## Determination of the biaxial strain in the (001) plane at which GaIn3P4 (P-4m2) attains a specified density

This entry determines, by calculations with PBE in VASP 6.6.1, the biaxial strain in the (001) plane that brings the density of GaIn3P4 (P-4m2) to 4.401 g/cm³ within 0.007 g/cm³. The settings open to calculation are restricted to -1.6, -0.8, 0, +0.8 and +1.6 %.

Starting at 0 %, one obtains 4.472 g/cm³. The value so far is too high. Since stretching a crystal usually lowers its density, the next setting is +0.8 %, which gives 4.437 g/cm³. From the last two runs, a linear estimate puts the target at about +1.62 %. At +1.6 %, the nearest setting to this, the result is 4.403 g/cm³. The result meets the target within the tolerance, and the search stops here, after three runs.